The aim of this search is to find which of 8 films that contain lead has an ionisation energy of 5.0 eV, within 0.1 eV. The ionisation energy is calculated for one candidate at a time with PBE in Quantum ESPRESSO 7.5. Earlier calculations give the following values of the mean nearest-neighbour distance for the candidates.

```
candidate        crystal structure    film  mean nearest-neighbour distance (Å)
Pb4TeS3(100)                  C2/m  14.2 Å                                 2.80
Pb3SeS2(100)                  C2/m  12.9 Å                                 2.82
SrPbF4(11-20)                 R-3m   4.2 Å                                 2.35
CdPbTeSe(11-20)                R3m   6.5 Å                                 2.78
Sn4PbTe5(110)               I4/mmm  12.9 Å                                 3.02
PbSbAsO6(11-20)               P312   7.8 Å                                 1.92
Pb3Te2S(10-10)               P-3m1  11.7 Å                                 3.00
SnPbO2(11-20)                  R3m   7.6 Å                                 2.13
```

Within films that contain lead, earlier results suggest that the ionisation energy is mostly lower where the mean nearest-neighbour distance is larger. The candidates are chosen with this in mind. The first candidate is PbSbAsO6(11-20), whose ionisation energy comes out as 7.2 eV. Because the result is too high, a candidate with a larger mean nearest-neighbour distance followed, namely CdPbTeSe(11-20) with 2.78 Å. The calculated value is 5.0 eV. As this agrees with the target of 5.0 eV, the crystal in question is the one sought, found after two runs.